Screening crystals that contain nickel by longitudinal speed of sound

The task: find one of 13 crystals that contain nickel whose longitudinal speed of sound is 3.80 km/s, within 0.07 km/s. We calculate candidates one by one with EAM in LAMMPS 22 Jul 2025. Here is the volume per atom of each candidate, as known from earlier calculations.

| candidate | volume per atom (Å³) |
|---|---|
| Zr2FeNi3 (R-3m) | 13.50 |
| Co2Ni3Cu3 (P-4m2) | 11.27 |
| Ta4NiPt (I422) | 16.65 |
| Ni2CuPt (P3m1) | 11.89 |
| Fe4Ni (R-3m) | 11.69 |
| Co6NiPd (Pmm2) | 11.65 |
| Fe4Co3Ni (I4/mmm) | 11.41 |
| CoNi8 (I4/mmm) | 10.93 |
| Fe5Co4Ni (P4/mmm) | 11.40 |
| Fe7Ni (C2/m) | 11.49 |
| Ni2Mo (P6_3/mmc) | 12.78 |
| Fe6CoNi (Amm2) | 11.60 |
| FeNi2 (P2/m) | 10.45 |

Among crystals that contain nickel, a larger volume per atom mostly goes with a lower longitudinal speed of sound, as earlier results show. This guides our next pick.

The search begins with Zr2FeNi3, at a longitudinal speed of sound of 5.53 km/s. The result lies above the target. The next candidate needs a larger volume per atom. We take Ta4NiPt (16.65 Å³) and get 3.84 km/s. This crystal fits the target of 3.80 km/s. We end the search here.